We sought, among 10 crystals of three elements, a crystal with a density of 5.87 g/cm³ to within 0.20 g/cm³. Candidates were calculated one after another with PBE using VASP.

The candidates and their previously known mean atomic mass are as follows.

```
candidate  structure  mean atomic mass (u)
SnSeS           Imma                  76.6
Ge4Sn3Pb        Amm2                 106.7
ZrHf3Si8        Amm2                  70.9
PdPt3Bi8         R-3                 197.0
ZrTa3Ge4        Pmm2                 115.6
La2WS6           R-3                  72.7
NbRuO4          Cmmm                  43.0
ZrTi3N2         Amm2                  43.8
MgZnBr4         Cmmm                  68.2
InAg6Sn       P4/mmm                 110.1
```

Earlier results establish a tendency within crystals of three elements: those with a higher mean atomic mass mostly have a higher density. The candidates were chosen with this in mind.

The search started with SnSeS, whose density comes out as 4.84 g/cm³.

The value lies below the target. The next candidate, Ge4Sn3Pb, has a higher mean atomic mass of 106.7 u and gives 5.75 g/cm³.

With the tolerance met, this crystal is identified as the one sought.